Which share of Ti replaced by Hf brings the density of Ti3WO8 (C222) to 6.1 g/cm³ within 0.2 g/cm³? Runs with PBEsol in VASP 6.6.1 answer this. Calculations exist for 0, 33.3, 66.7 and 100 % and for no other settings.

First run: 33.3 %, giving 6.6 g/cm³. That is too high. We need a second point to see the trend and choose 100 %. The result is 8.7 g/cm³. The value moved the wrong way, so we try 0 % on the other side. The result is 5.4 g/cm³. Neighbouring settings 0 % and 33.3 % bracket the target of 6.1 g/cm³. Neither result is close enough. The nearer one is 33.3 %, with 6.6 g/cm³. A straight line between them meets the target at about 19 %.